The target is a density of 9.17 g/cm³ for WSe2 (P6_3/mmc), within 0.01 g/cm³, and the setting to find is the strain along [1-100] under uniaxial stress. The runs used vdW-DF-cx in SIESTA. The setup allows runs at -1.6, -0.8, 0, +0.8 and +1.6 % and at no other settings.

The first run, at 0 %, gives 9.22 g/cm³. The value so far is too high. Since stretching a crystal usually lowers its density, the next run was +0.8 %, which gave 9.17 g/cm³. This meets the target of 9.17 g/cm³ within the tolerance, and the search stops after two runs.